Determination of the biaxial strain in the (001) plane that yields a target c-axis product of resistivity and mean free path in Li (bcc)

Calculations with r2SCAN in the unnamed plane-wave code are used to find the biaxial strain in the (001) plane at which the c-axis product of resistivity and mean free path of Li (bcc) is 9.701 ×10⁻¹⁶ Ω m², within 0.002 ×10⁻¹⁶ Ω m². The available runs are restricted to -1.6, -0.8, +0.8 and +1.6 %, and no intermediate settings can be computed.

The search begins at −0.8 %, where the value is 9.696 ×10⁻¹⁶ Ω m². As the result is too low and its dependence on the setting is not yet known, a second run follows at +0.8 %, which yields 9.605 ×10⁻¹⁶ Ω m². The last step went in the wrong direction, so the next run is made at −1.6 %, on the other side. It gives 9.701 ×10⁻¹⁶ Ω m². With this result inside the tolerance, the search ends.